**Search over share of Na replaced by K for a given volume per atom in NaBr (rock salt)**

At which share of Na replaced by K does the volume per atom of NaBr (rock salt) reach 34.61 Å³, within 0.40 Å³? This is answered with PBEsol calculations in Quantum ESPRESSO 7.5. The accessible settings are limited to 0, 25, 50, 75 and 100 %, and no intermediate values can be run.

A first run at 0 % yields 26.09 Å³. Because the opening run used the extreme setting and fell short of the target, the remaining options all lie on one side of it. Next in line is 50 %, with a result of 30.94 Å³. Right direction, but not far enough yet. At 100 %, further along, the result is 34.77 Å³. This is within the tolerance of the target, and the search ends. For exactly 34.61 Å³, interpolation between runs gives about 97.9 %.